Search among crystals with the Heusler structure for a given elastic constant C44

Which of 9 crystals with the Heusler structure has an elastic constant C44 of 103 GPa within 3 GPa is determined by r2SCAN calculations in GPAW 26.7.0, one candidate at a time. Each candidate's mean nearest-neighbour distance, as obtained in earlier calculations, is given in the table.

```
candidate  mean nearest-neighbour distance (Å)
LiPd2Sb                                  2.743
Ca2LiTl                                  3.329
LiGa2Rh                                  2.605
LiPd2Si                                  2.565
LiAl2Rh                                  2.603
Cs2BrCl                                  3.671
LiGa2Co                                  2.522
LiGa2Ir                                  2.612
MnCo2Si                                  2.425
```

Earlier results for crystals with the Heusler structure show that those with a larger mean nearest-neighbour distance mostly have a lower elastic constant C44, which guides the choice. Cs2BrCl comes first and gives 8 GPa. Too low, so we move to a smaller mean nearest-neighbour distance: LiPd2Sb, with 2.743 Å, gives 56 GPa. This is too low, so a crystal with a smaller mean nearest-neighbour distance is next: LiGa2Co, at 2.522 Å. It gives 103 GPa. With the target of 103 GPa met within tolerance, this crystal ends the search. In total, three runs were made.